### Searching crystals that contain iron for a wanted minimum direct gap

We search 10 crystals that contain iron for a minimum direct gap of 0.40 eV, within 0.02 eV, using LDA calculations in VASP, one candidate after another.

The table below lists the volume per atom of every candidate, taken from earlier calculations.

| candidate | volume per atom (Å³) |
|---|---|
| FeRuS4 (P2/m) | 13.85 |
| Fe3RuC4 (R3) | 8.58 |
| FeAsS (P2_1/c) | 13.65 |
| FeSe2 (Pnnm) | 15.60 |
| FeAs2 (Pnnm) | 14.45 |
| Sr2FeI6 (Fm-3m) | 31.56 |
| FeRuSe4 (P2/m) | 16.69 |
| Ba2FeI6 (Fm-3m) | 32.42 |
| CeFe4P12 (Im-3) | 13.30 |
| CaMgFeH6 (F-43m) | 7.88 |

In earlier results for crystals that contain iron, crystals with a larger volume per atom mostly show a smaller minimum direct gap. That is the rule used here to select candidates.

The first candidate is FeRuSe4, with a minimum direct gap of 0.80 eV. With the value above the target, Sr2FeI6 is chosen for its larger volume per atom of 31.56 Å³. It yields 0.39 eV. This crystal matches the target of 0.40 eV within the tolerance, so it is the one we were looking for.